At which biaxial strain in the (0001) plane does the mean nearest-neighbour distance of Cu3Sn (P6_3/mmc) come to 2.573 Å, within 0.002 Å? We run LDA calculations in GPAW 26.7.0 to find out. At present the workflow accepts just the settings -3, -2, -1 and 0 %.

At -1 %, the first calculation yields 2.566 Å. The result so far is too low. Since stretching a crystal usually moves its atoms apart, the search moves to 0 %, which gives 2.574 Å. The search ends here: 0 % gives 2.574 Å, which meets the target.